## Tuning the minimum direct gap of ZrHf3O8 (Amm2) by shear strain between [010] and [100]

The question is at which shear strain between [010] and [100] the minimum direct gap of ZrHf3O8 (Amm2) reaches 4.287 eV, within 0.010 eV. We answer it with PBEsol calculations in CP2K 2026.2. Keep in mind that the geometries come from an earlier relaxation with PBE. Keep in mind that the calculations are available at 0, +1.12, +2.25 and +3.38 % and at no other settings.

A first calculation at 0 % returns 4.418 eV. Starting from an extreme setting, the first result was too high. Settings on that side are exhausted by definition, so we move inward to +1.12 %. The result there is 4.378 eV. A straight line through the last two runs reaches the target at about +3.7 %. The nearest available setting is +3.38 %, which gives 4.245 eV. A linear estimate from the last two runs puts the target near +2.7 %. We run at +2.25 %, the closest available setting, and get 4.319 eV. This search finds no acceptable setting. The results for the adjacent settings +2.25 % and +3.38 % lie on either side of 4.287 eV, and both fall outside the tolerance. +2.25 % is closer, with 4.319 eV. By linear interpolation, the target corresponds to roughly +2.7 %.